**Tuning the band gap of ScAl2GaN4 (P-42m) by pressure**

To establish the pressure at which the band gap of ScAl2GaN4 (P-42m) equaled 3.113 eV to within 0.002 eV, a series of PBEsol calculations was run in VASP. Only the settings 0, 5, 10 and 15 GPa were available for the calculations.

The starting point was 0 GPa, with a result of 2.957 eV. An extreme setting was used first, and its result was too low. This left settings on one side only. Of these, 10 GPa was calculated next, with a result of 3.109 eV.

Continuing in the same direction beyond the last setting, a run at 15 GPa gave 3.114 eV. With this value within the tolerance, the search ended.